### Adjustment of the share of Hf replaced by Zr to reach a chosen volume per atom for HfO2 (Pca2_1)

At what share of Hf replaced by Zr does the volume per atom of HfO2 (Pca2_1) reach 10.985 Å³, to within 0.020 Å³? This is answered with a series of PBEsol calculations in SIESTA. Calculations can be carried out only at 0, 25, 50, 75 and 100 %, so any answer is restricted to these settings.

We start at 100 %, which gives 11.286 Å³. The first run used a setting at the end of the available range, and its result was too high. Only settings on one side therefore remain, and the next to try is 75 %, which gives 11.210 Å³. Drawing a straight line through the two most recent points suggests about 1 %. The closest setting that can be used is 0 %, yielding 10.981 Å³. The run at 0 % gives 10.981 Å³, which is close enough to 10.985 Å³. In total, three runs were needed.